**The minimum direct gap of Ba3Ti2SnO9 (P4/mmm) as a function of the pressure**

The question is at which pressure the minimum direct gap of Ba3Ti2SnO9 (P4/mmm) reaches 1.99 eV, to within 0.01 eV. Calculations with VASP 6.6.1 at the PBE level are used to answer it. Calculations are, however, available only at 0, 4, 8 and 16 GPa, so the answer must be drawn from these settings alone.

Starting at 0 GPa, one obtains 1.95 eV.

8 GPa is taken next, because the first run, made at the outermost setting, returned a value that was too low and so left only one direction open. The value at 8 GPa is 2.02 eV.

On a linear estimate, the target should be met at approximately 4.6 GPa. The closest setting on offer is 4 GPa, and there the result is 1.99 eV.

As this is within the tolerance of the target, the search is complete, having required three runs in all.